This search goes through 10 crystals of space group Pm looking for a longitudinal speed of sound of 4.26 km/s within 0.20 km/s. The longitudinal speed of sound of each candidate comes from a separate PET-OMAD-S calculation in UPET. For reference, the candidates and their mean nearest-neighbour distances from earlier calculations are:

```
candidate,mean nearest-neighbour distance (Å)
Li6WSiO8,1.7821
ScRh6Te2C2,2.1713
Al3InAs4,2.4736
AlGaIn3Sb5,2.7151
ZrSi4GeN8,1.7714
ScAlGaBP4,2.1837
GaAl3N4,1.8975
Si5PbN8,1.7657
In8As7P,2.6139
Si7GeC8,1.8889
```

Earlier results for crystals of space group Pm show that those with a larger mean nearest-neighbour distance mostly have a lower longitudinal speed of sound. This guides which candidate to try next.

For Si7GeC8, the first candidate, we get 11.02 km/s. The result is above the target. Next is AlGaIn3Sb5, whose mean nearest-neighbour distance is larger at 2.7151 Å, and it comes out at 3.76 km/s. A straight line through the last two results puts the target at a mean nearest-neighbour distance of about 2.6582 Å. Of the candidates left, In8As7P comes nearest with 2.6139 Å, and it gives 4.06 km/s. That matches 4.26 km/s within the tolerance, so this crystal is the one, found after three runs.